Using HSE06 in the unnamed plane-wave code, candidates among 10 films that contain aluminium are calculated one by one until one has an electron affinity within 0.100 eV of 4.347 eV. All structures come from an earlier relaxation with PBE, a different method.

The band gap of each candidate is known from earlier calculations:

```
candidate	crystal structure	film	band gap (eV)
ScAlMgO4(11-20)	R3m	6.5 Å	5.109
Al3GaInAs5(11-20)	R3m	6.2 Å	0.931
AlInO3(11-20)	R3c	10.4 Å	3.206
NbAlO4(100)	C2/m	17.5 Å	4.736
Al6As5P(10-10)	P31m	12.0 Å	2.272
AlInCu2O4(11-20)	P-3m1	7.8 Å	1.483
ZnAlInO4(11-20)	R3m	8.2 Å	3.155
Al5P3N2(11-20)	R3m	5.4 Å	1.414
Al2O3(100)	Pbcn	7.1 Å	5.592
Al2Ga3AsP4(11-20)	R3m	7.9 Å	1.956
```

For films that contain aluminium, earlier results suggest that a larger band gap mostly comes with a smaller electron affinity. The candidates are picked with this in mind. For Al3GaInAs5(11-20), the first candidate, the calculation gives 4.683 eV. The result lies above the target, so Al5P3N2(11-20), whose band gap is larger at 1.414 eV, is tried. It gives 4.379 eV. Since this result meets the target within the tolerance, this crystal is the answer.